The goal is an ionisation energy of 5.871 eV, within 0.060 eV. The candidates are 14 films with (11-20) faces. We compute them one by one using HSE06 in VASP. The atoms were not relaxed in these runs. That step had been done before, with PBE.

Here is the band gap of each candidate. We know these from earlier calculations.

```
candidate,crystal structure,film,band gap (eV)
Si2Sn(11-20),P3m1,"8.3 Å, H-capped",1.82
MgCdTe2(11-20),R3m,4.6 Å,3.13
Ga2In2SbAsN2(11-20),–,"7 Å, Sb at the surface",0.46
ZnHg2SeS2(11-20),P3m1,6.2 Å,2.00
BeTe(11-20),wurtzite,12.0 Å,3.03
Cu3AuSO(11-20),R3m,6.6 Å,2.19
ScAlN2(11-20),–,"9 Å, Al at the surface",2.18
Li2Ga2TeSe3(11-20),–,"8 Å, Te at the surface",2.13
TiSiC2(11-20),P6_3mc,8.0 Å,1.65
NaCrSe2(11-20),–,"8 Å, Na at the surface",1.09
CuCl(11-20),wurtzite,7.7 Å,3.12
SiSnC2(11-20),P6_3mc,8.4 Å,1.10
ZnHgSeS(11-20),P3m1,6.2 Å,2.51
Al5As2P3(11-20),R3m,7.9 Å,1.99
```

For films with (11-20) faces, a larger band gap mostly goes with a higher ionisation energy. That is what earlier results show. So it guides which candidate we pick. The first candidate is TiSiC2(11-20). Its ionisation energy comes out at 4.732 eV. Below target. We go to BeTe(11-20), with its larger band gap of 3.03 eV, and get 5.838 eV. This meets 5.871 eV within the tolerance. So the search has found its crystal.